### Looking through crystals that contain nickel for the right maximum zone-centre phonon frequency without LO shift

The search ran over 10 crystals that contain nickel, looking for a maximum zone-centre phonon frequency without LO shift of 444 cm⁻¹ within 8 cm⁻¹. Candidates were calculated one after another with vdW-DF-cx in SIESTA. The table below gave the mean nearest-neighbour distance for every candidate, taken from earlier calculations.

```
candidate     structure  mean nearest-neighbour distance (Å)
Ni2PI             P-6m2                               2.4404
NiSe2         CdI2 type                               2.4147
NiRuSi2            P2_1                               2.3849
HfNiGe     half-Heusler                               2.5207
Zn2NiCu            Pmmm                               2.5107
Al4Ni3             C2/m                               2.4137
CoNi             P4/mmm                               2.4293
Zr2Ni            I4/mcm                               2.6828
InNiCuAg           Pmmm                               2.6597
Li2InNi           F-43m                               2.6844
```

We relied on a trend from earlier results for crystals that contain nickel: a larger mean nearest-neighbour distance mostly came with a lower maximum zone-centre phonon frequency without LO shift.

1. We picked HfNiGe to start with, and it came out at 240 cm⁻¹.
2. That was too low, so the next crystal had a smaller mean nearest-neighbour distance. It was NiRuSi2, with 2.3849 Å, and it gave 440 cm⁻¹.

This was the crystal we wanted, so we stopped there.